## MgSe (wurtzite): the thickness of a film with (10-10) faces for a given minimum direct gap

At which thickness of a film with (10-10) faces does the minimum direct gap of MgSe (wurtzite) reach 3.53 eV, within 0.01 eV? Calculations with HSE06@PBE in GPAW 26.7.0 answer this. Before these calculations, all crystal structures had been relaxed with PBEsol. Results can be obtained at 7.3, 11, 14.6 and 18.3 Å only.

A first calculation at 7.3 Å yields 3.70 eV. The first run used a setting at one end of the range. Its value was too high. Only settings on one side remain. The next run uses 14.6 Å. It gives 3.55 eV. That moved toward the target but stopped short. A run further on, at 18.3 Å, gives 3.53 eV. This is within the tolerance. The search ends.